## AlP (zinc blende): adjusting biaxial strain in the (110) plane to reach a set phonon-limited hole mobility at 300 K normal to the strained plane

To find the biaxial strain in the (110) plane at which the phonon-limited hole mobility at 300 K normal to the strained plane of AlP (zinc blende) comes to 41.8 cm²/(V s) within 4.0 cm²/(V s), we ran r2SCAN calculations in VASP 6.6.1. Mobilities combine HSE06 bands (VASP) with GGA electron–phonon couplings (Quantum ESPRESSO). Only the settings -1, -0.5, 0, +0.5 and +1 % were available for the runs.

Starting at 0 %, we obtained 103.6 cm²/(V s). Too high. With only one point the direction was unclear, so we ran a second calculation at +1 %, which gave 390.4 cm²/(V s). The value moved away from the target, and the next run was placed on the other side, at -1 %. It gave 43.8 cm²/(V s). It lay within the tolerance, and the search stopped there.